The question is at which share of Pb replaced by Al the mean nearest-neighbour distance of Pb (fcc) comes to 3.13 Å to within 0.04 Å. It is answered by calculations with PBE in Quantum ESPRESSO 7.5. Calculations can be carried out at the following settings only: 0, 25, 50, 75 and 100 %.

Starting at 0 %, the calculation yields 3.56 Å. The first run used an end setting of the range and its result was too high, so only settings on one side remain. The next is 50 %, which gives 3.24 Å. Estimate (straight line through the last two runs): about 67 %. Next run at 75 %, nearest available. Result: 3.12 Å. With 3.12 Å, the run at 75 % satisfies the target, so the search stops here after three runs.